Our target is a maximum zone-centre phonon frequency without LO shift of 138 cm⁻¹, within 8 cm⁻¹, among 11 crystals that contain zinc. The maximum zone-centre phonon frequency without LO shift is calculated one crystal at a time with optB86b-vdW in VASP.

Here is the mean nearest-neighbour distance for each candidate, taken from earlier calculations.

| candidate | mean nearest-neighbour distance (Å) |
|---|---|
| LiZn (CsCl type) | 2.66 |
| LaZnSi (P6_3/mmc) | 2.70 |
| ZnAu (CsCl type) | 2.74 |
| ZnTe (P6_422) | 2.69 |
| HfZn (CsCl type) | 2.84 |
| ZnNi (CsCl type) | 2.48 |
| ZrZn (CsCl type) | 2.87 |
| Li2ZnIr (F-43m) | 2.59 |
| ZnCu (CsCl type) | 2.55 |
| YZn (CsCl type) | 3.07 |
| ZnHgSe2 (R3m) | 2.52 |

Earlier results give a guide for crystals that contain zinc: when the mean nearest-neighbour distance is larger, the maximum zone-centre phonon frequency without LO shift is mostly lower. The first candidate is Li2ZnIr, and its maximum zone-centre phonon frequency without LO shift comes out as 427 cm⁻¹. That is too high, so next we take a crystal with a larger mean nearest-neighbour distance: YZn, whose mean nearest-neighbour distance is 3.07 Å. It gives 145 cm⁻¹. Close enough to 138 cm⁻¹. This crystal is the one we were after.